Objective: identify which of 16 crystals of space group P4/mmm that contain chlorine has a density of 3.76 g/cm³, within 0.07 g/cm³. The density is calculated with PET-OMat-S in UPET, one candidate at a time.

For guidance, the already known mean atomic mass of the candidates is tabulated below.

```
candidate	mean atomic mass (u)
K3BaSe2Cl	64.00
Cs2Sn2IBr4Cl	98.52
SrMgCl4	42.29
MnCrTl2Cl6	72.84
CsSnI2Cl	108.17
MgVPCl	35.42
Mg2CdPI2Cl	68.75
CsSnBr2Cl	89.38
Cs2CdPbBr5Cl	102.04
VClF2	31.10
MgCuPCl	38.57
Cs2GePbCl6	75.84
NaCuCl2	39.36
CsSnIBrCl	98.77
Na2ClF	25.11
Mg2CdPCl3	42.62
```

Among crystals of space group P4/mmm that contain chlorine, mean atomic mass and density mostly rise together in earlier results: a higher mean atomic mass goes with a higher density. The search uses this. First run: Cs2Sn2IBr4Cl, giving 3.92 g/cm³. The result is above the target, so the next candidate has a lower mean atomic mass: Cs2GePbCl6, at 75.84 u. It gives 3.67 g/cm³. By a linear estimate from the last two results, the target lies at a mean atomic mass near 84.00 u. CsSnBr2Cl, at 89.38 u, is the closest remaining candidate and gives 3.78 g/cm³. This crystal meets the target of 3.76 g/cm³ within tolerance. The search ends after three runs.